We want to find the biaxial strain in the (100) plane at which GaCuW2O8 (P2) has a volume per atom of 10.74 Å³, give or take 0.02 Å³. To find it, we run PBEsol in VASP. Runs exist for -1.5, -0.75, 0, +0.75 and +1.5 %. Those are the only settings we can pick from.

Our first setting is 0 %, and it gives 10.67 Å³.

The value so far is too low. We know that stretching a crystal usually gives it more volume, so the next setting should lie on the side that corrects this. That points to +1.5 %, which gives 10.83 Å³.

A linear estimate from the last two points puts the target near +0.66 %. So we go to +0.75 %, the closest available setting, and get 10.75 Å³.

Since this is within the tolerance of the target value, there is no need for another run.